# Finding the biaxial strain in the (0001) plane that gives ScInO3 (P6_3/mmc) its desired band gap

Calculations with PBEsol, performed in GPAW 26.7.0, are used to locate the biaxial strain in the (0001) plane at which ScInO3 (P6_3/mmc) has a band gap of 2.510 eV, within 0.010 eV. Within this study, a crystal can be computed at -1, -0.5, 0, +0.5 and +1 % only.

Starting at 0 % gives a value of 2.377 eV. Too low, then, though one run cannot tell which way to adjust. A second run at −1 % produces 2.508 eV. That is close enough to the target of 2.510 eV, so the search stops after two runs.